**Tuning the uniaxial stress of Na2MnCl4 (Pbam) by strain along [001] under uniaxial stress**

For Na2MnCl4 (Pbam), the strain along [001] under uniaxial stress is varied until the uniaxial stress comes to 0.544 GPa within 0.100 GPa. Method: SevenNet-l3i5, program: SevenNet. Only the settings -3, -1.5, +1.5 and +3 % are available for calculation.

Starting at -1.5 %, a value of -0.559 GPa is found.

The value so far is too low. Since more stretching needs more tensile stress, the next setting was taken on the side this indicates: +3 %, which gave 0.955 GPa.

A straight line through the last two runs reaches the target at about +1.8 %. The nearest available setting, +1.5 %, gives 0.505 GPa.

The value is within the tolerance, and the search was stopped here, after three runs.

All runs described above are listed below in the order in which they were carried out.

| strain (%) | uniaxial stress (GPa) |
|---|---|
| -1.5 | -0.559 |
| 3 | 0.955 |
| 1.5 | 0.505 |